**Finding the biaxial strain in the (0001) plane at which Si7C (R3) reaches a chosen volume per atom**

Problem: at which biaxial strain in the (0001) plane does the volume per atom of Si7C (R3) reach 15.37 Å³, within 0.03 Å³? We answer this with PBEsol calculations in VASP. Calculations are available only at the following settings: -0.8, 0, +0.8 and +1.6 %.

At 0 %, the first result is 15.56 Å³.

Physics tells us that stretching a crystal usually gives it more volume. With the current value too high, the search moves to -0.8 %, which gives 15.38 Å³. That value lies close enough to the target of 15.37 Å³, and the search stops after two runs.